## Finding the share of Ti replaced by Pd that gives TiO2 (I4_1/amd) a desired gap between filled and empty levels

For TiO2 (I4_1/amd), we searched for the share of Ti replaced by Pd that brings the gap between filled and empty levels to 1.65 eV, allowing a deviation of 0.01 eV, using WC as implemented in SIESTA 5.4.2. All structures were taken from an earlier relaxation with HSE06. Runs are available at 0, 5.56, 10 and 25 % and at no other settings.

Our first calculation was done at 0 %. It yields 2.12 eV. Because the first run was already at a limit of the range and came out too high, the remaining choices all fall on one side. 10 % was next in line and produced 1.62 eV.

The results at 0 % and 10 % lie on either side of the target, so 5.56 %, which lies between them, is the next setting to try. It gives 1.65 eV. This meets the target of 1.65 eV within the tolerance, which concludes the search.

We list the complete sequence of runs below, from first to last.

| share replaced (%) | gap between filled and empty levels (eV) |
|---|---|
| 0 | 2.12 |
| 10 | 1.62 |
| 5.56 | 1.65 |